This workflow searches for the biaxial strain in the (001) plane that brings the in-plane stress of CuBiTeO (P4/nmm) to -1.21 GPa (tolerance 0.10 GPa). Each run is a PBE calculation in VASP 6.6.1. No intermediate settings are available, as runs are limited to -1, -0.5, +0.5 and +1 %.

A first calculation at +1 % returns 1.12 GPa. At this point the result is too high. It is known that more stretching needs more tensile stress, so the search moves to -0.5 %, obtaining -0.59 GPa. The last two runs, joined by a straight line, point to about -1.04 %. Running at the nearest available setting, -1 %, gives -1.21 GPa. That is within the tolerance of the target value, and no further runs are needed.

All runs from this workflow are summarised in the following table, in order of execution.

\begin{tabular}{lr}
\hline
strain (\%) & in-plane stress (GPa) \\
\hline
1 & 1.12 \\
-0.5 & -0.59 \\
-1 & -1.21 \\
\hline
\end{tabular}